### Screening crystals that contain cadmium for a target Young's modulus

The target is a Young's modulus of 52.21 GPa ± 1.00 GPa. Among 9 crystals that contain cadmium, candidates are calculated one by one using PBE+D3 (SIESTA). For each candidate, the volume per atom is available from earlier calculations and is given in the table below.

```
candidate  structure  volume per atom (Å³)
HgCdTe2        P-4m2                  34.3
Cd4TeSe3       P-43m                  29.7
Cd2SeS           R3m                  27.0
Na6CdI8        Fm-3m                  34.2
CdTe        wurtzite                  35.0
Na6CdBr8       Fm-3m                  27.8
Zn3CdO4         P3m1                  13.2
Ga2CdTe4         I-4                  32.5
ZnCdSeS         P3m1                  23.6
```

Previous results for crystals that contain cadmium establish a tendency for the Young's modulus to be lower where the volume per atom is larger. The search makes use of this.

Starting with Cd4TeSe3, the Young's modulus is 26.52 GPa.

The last value lies below the target. Moving to a smaller volume per atom, ZnCdSeS (23.6 Å³) is calculated, and 52.04 GPa is obtained.

As this result lies within tolerance of the target value, this crystal is the one sought.